## Tuning the minimum direct gap of CaMgTe2 (P3m1) through the biaxial strain in the (0001) plane

The aim is to find the biaxial strain in the (0001) plane that brings the minimum direct gap of CaMgTe2 (P3m1) to 3.242 eV within 0.030 eV. We calculate this with G0W0@PBE in VASP. All crystal structures are relaxed beforehand with PBEsol. We compute this quantity only at 0, +1.2, +2.4 and +3.6 %.

The search begins at +3.6 %, which yields 3.038 eV.

Because the first run sits at an extreme setting and its value falls short of the target, every remaining candidate lies on one side. The next run uses +2.4 % and yields 3.256 eV.

The result meets the tolerance, and no further runs are needed.

Interpolating between the runs places a value of exactly 3.242 eV at about +2.48 %.